At which biaxial strain in the (001) plane does the density of HfTi3N2 (Pmn2_1) come to 7.723 g/cm³? The tolerance is 0.010 g/cm³. To answer this, I ran PET-OMAD-S calculations in UPET. We were limited to runs at -2.4, -1.2, 0, +1.2 and +2.4 %.

At 0 %, the first run gives 7.578 g/cm³.

So far the result is too low. Since stretching a crystal usually lowers its density, the next setting should be -1.2 %. The run with -1.2 % gives 7.655 g/cm³.

I drew a straight line through the last two results. It meets the target at about -2.3 %. The nearest setting is -2.4 %, which gives 7.720 g/cm³.

This result is within the tolerance of the target. The search ends here.

The following table gives each run in the order of calculation.

<table>
<tr><th>strain (%)</th><th>density (g/cm³)</th></tr>
<tr><td>0</td><td>7.578</td></tr>
<tr><td>-1.2</td><td>7.655</td></tr>
<tr><td>-2.4</td><td>7.720</td></tr>
</table>